The question is at which pressure the minimum direct gap of BeSO4 (I-4) reaches 7.29 eV, within 0.04 eV. I answered it with PBE calculations in VASP. The settings available are 0, 2, 4, 6 and 8 GPa. No other values can be run.

At 0 GPa the result is 7.02 eV.

Since the opening run sat at an extreme of the available settings and fell short, there is only one direction left to go. The next choice is therefore 4 GPa, which gives 7.50 eV.

A straight line through the last two runs reaches the target at about 2.3 GPa. The nearest available setting is 2 GPa, which gives 7.29 eV.

That meets the target within the tolerance, and the search ends here.